Searching crystals that contain nitrogen for a target longitudinal speed of sound

Among 12 crystals that contain nitrogen, we want one whose longitudinal speed of sound comes to 5.07 km/s, within 0.10 km/s. Calculations run one candidate at a time with SevenNet-0 in SevenNet.

For every candidate, the mean atomic mass is known in advance. Here they are:

```
candidate,structure,mean atomic mass (u)
GaIn7N8,Pmm2,61.6
TaNbN2,P3m1,75.5
HfW2MoN2,P4mm,111.7
ZrHf3W2N6,R3,89.9
GaAlN2,P3m1,31.2
Hf6C5N,P-3m1,95.4
YSc2N3,Immm,36.8
AlGa2PN2,I-4m2,37.6
ZrHfN2,C2,74.4
Al5GaAs2N4,P31m,34.2
YAl2InN4,C2/m,39.2
SiGe3N4O2,P1,33.4
```

In earlier results for crystals that contain nitrogen, the ones whose mean atomic mass is higher mostly have a longitudinal speed of sound that is lower, so the mean atomic mass is a useful guide here. The search begins with ZrHf3W2N6. Its longitudinal speed of sound is 5.36 km/s. The value lies above the target, and Hf6C5N, whose mean atomic mass of 95.4 u is higher, is tried next. The result is 5.88 km/s. This time the rule of thumb did not hold: Hf6C5N took us further from the target. So the mean atomic mass is not all that matters here. The search goes on. Being too high, this points towards a higher mean atomic mass. The candidate HfW2MoN2, with a mean atomic mass of 111.7 u, gives 5.11 km/s. This crystal meets the requirement, which finishes the search after three runs.